**Screening of crystals of space group R3m that contain sulfur for a target band gap**

Among 12 crystals of space group R3m that contain sulfur, a crystal with a band gap of 0.86 eV ± 0.09 eV is sought. Candidates are calculated one by one with PBE+D3(BJ) in CP2K. The calculations used structures previously relaxed with PBEsol.

For all candidates the mean atomic mass is available in advance, as listed below.

| candidate | mean atomic mass (u) |
|---|---|
| Mg2Cd2HgS5 | 63.4 |
| ZnSiCS | 34.4 |
| InCuSeS | 72.3 |
| InAgSeS | 83.4 |
| Cd5TeSeS3 | 86.5 |
| InAuSeS | 105.7 |
| ZnS | 48.7 |
| Mg5SeS4 | 32.9 |
| MgZn3SeS3 | 49.4 |
| CdZnS2 | 60.5 |
| Zn2SeS | 60.4 |
| MgZn3CdS5 | 49.3 |

In earlier results for crystals of space group R3m that contain sulfur, mean atomic mass and band gap mostly move in opposite directions, with a higher mean atomic mass corresponding to a smaller band gap. Candidates are chosen accordingly.

The search begins with InAuSeS, for which the calculated band gap is 0.00 eV. Too low. Moving to a lower mean atomic mass, Cd5TeSeS3 (86.5 u) is calculated next and gives 0.00 eV. Since the result falls short of the target, the search turns to Mg2Cd2HgS5, whose mean atomic mass is lower, at 63.4 u. Its result is 0.95 eV. This meets the target within the tolerance, and the search among the crystals ends here.